We now use LAMMPS 22 Jul 2025 and Stillinger-Weber to find out at what pressure the mean nearest-neighbour distance of ZnSe (wurtzite) comes to 2.448 Å, allowing a tolerance of 0.001 Å. We are limited to a fixed set of settings here, namely 0, 0.5, 1 and 2 GPa, so no other values can be chosen.

A first run at 0 GPa returns 2.455 Å.
With the value currently too high, we can use the fact that pressure usually brings the atoms closer together. This points us to 1 GPa, which gives 2.442 Å.
If we draw a straight line through the last two results, it meets the target at roughly 0.54 GPa. We therefore run at 0.5 GPa, the closest available setting, and get 2.448 Å.
That falls within the tolerance, and the search is complete.